Density of CaPd2As2 (I4/mmm) as a function of biaxial strain in the (001) plane

The aim is to find the biaxial strain in the (001) plane at which CaPd2As2 (I4/mmm) has a density of 7.17 g/cm³, within 0.01 g/cm³. Method: rSCAN in VASP. Calculations can be done at -4.5, -3, -1.5 and 0 % and at no other setting.

The search starts at 0 %, with a result of 7.07 g/cm³. The value so far is too low. Since stretching a crystal usually lowers its density, the next setting is -3 %. It gives 7.27 g/cm³.

A linear estimate from the last two runs puts the target near -1.5 %. The closest setting, -1.5 %, gives 7.17 g/cm³. That result is close enough to 7.17 g/cm³. The search stops after three runs.